### Adjusting the biaxial strain in the (111) plane to set the minimum direct gap of CdTe (zinc blende)

For CdTe (zinc blende), we searched for the biaxial strain in the (111) plane yielding a minimum direct gap of 0.431 eV within 0.009 eV, with each run calculated at the LDA level in FLEUR MaX-R8.1. Prior to these calculations, all structures were relaxed with PBEsol. Runs can be carried out only at 0, +1, +2 and +3 %, with no intermediate settings.

A first calculation at 0 % gives a value of 0.522 eV. With the first run placed at one end of the range of settings and its result too high, all remaining candidates lie on a single side. Among them, +2 % comes next, and it gives 0.367 eV. A straight line through the last two runs reaches the target at about +1.2 %. The nearest available setting is +1 %, which gives 0.432 eV. Since this is within the tolerance, the search is complete after three runs.